The question here is which of 14 films with (10-11) faces has an ionisation energy of 4.504 eV, within 0.090 eV. The ionisation energy was calculated with PBEsol in the unnamed plane-wave code, for one candidate at a time.

Earlier calculations give the mean nearest-neighbour distance of every candidate. These values are collected in the table below.

```json
[
  {"candidate": "GaInO3(10-11)", "crystal structure": "R-3", "film": "8.6 Å", "mean nearest-neighbour distance (Å)": 1.9216},
  {"candidate": "Hf2CN4(10-11)", "crystal structure": "P-3m1", "film": "11.3 Å", "mean nearest-neighbour distance (Å)": 1.7096},
  {"candidate": "Mg3P2(10-11)", "crystal structure": "P-3m1", "film": "12.5 Å", "mean nearest-neighbour distance (Å)": 2.5111},
  {"candidate": "Zr2Ge4SeO11(10-11)", "crystal structure": "–", "film": "12 Å, Se at the surface", "mean nearest-neighbour distance (Å)": 1.9054},
  {"candidate": "Zr4HfSe10(10-11)", "crystal structure": "R-3m", "film": "8.5 Å", "mean nearest-neighbour distance (Å)": 2.5838},
  {"candidate": "KSbO3(10-11)", "crystal structure": "R-3", "film": "13.6 Å", "mean nearest-neighbour distance (Å)": 2.0976},
  {"candidate": "CoAs2O6(10-11)", "crystal structure": "P-31m", "film": "9.1 Å", "mean nearest-neighbour distance (Å)": 1.8239},
  {"candidate": "In2O3(10-11)", "crystal structure": "R-3c", "film": "9.1 Å", "mean nearest-neighbour distance (Å)": 2.0658},
  {"candidate": "GeO2(10-11)", "crystal structure": "P3_121", "film": "10.3 Å", "mean nearest-neighbour distance (Å)": 1.7187},
  {"candidate": "MgGeO3(10-11)", "crystal structure": "R-3", "film": "8.2 Å", "mean nearest-neighbour distance (Å)": 1.8566},
  {"candidate": "GeBi2Te2Se2(10-11)", "crystal structure": "R-3m", "film": "3.6 Å", "mean nearest-neighbour distance (Å)": 2.7638},
  {"candidate": "GeSb2Te2Se2(10-11)", "crystal structure": "R-3m", "film": "11.0 Å", "mean nearest-neighbour distance (Å)": 2.7131},
  {"candidate": "BaCd2As2(10-11)", "crystal structure": "P-3m1", "film": "13.9 Å", "mean nearest-neighbour distance (Å)": 2.7795},
  {"candidate": "ZnGeO3(10-11)", "crystal structure": "R-3", "film": "4.1 Å", "mean nearest-neighbour distance (Å)": 1.8877}
]
```

The choice is guided by earlier results for films with (10-11) faces: those with a larger mean nearest-neighbour distance mostly have a lower ionisation energy.

The search begins with KSbO3(10-11). Its ionisation energy is 4.851 eV. Too high a value calls for a larger mean nearest-neighbour distance. The next candidate is Mg3P2(10-11), at 2.5111 Å, and it gives 5.558 eV. For Mg3P2(10-11), the value moved away from the target instead of toward it. Clearly the mean nearest-neighbour distance is not the only factor, but the search goes on. Since the result is too high, we moved to a larger mean nearest-neighbour distance and calculated BaCd2As2(10-11) (2.7795 Å), obtaining 4.337 eV. A linear estimate from the last two results places the target near a mean nearest-neighbour distance of 2.7428 Å. The closest remaining candidate is GeBi2Te2Se2(10-11), at 2.7638 Å, which gives 4.488 eV. That matches the target of 4.504 eV, so this is the crystal sought, found after four runs.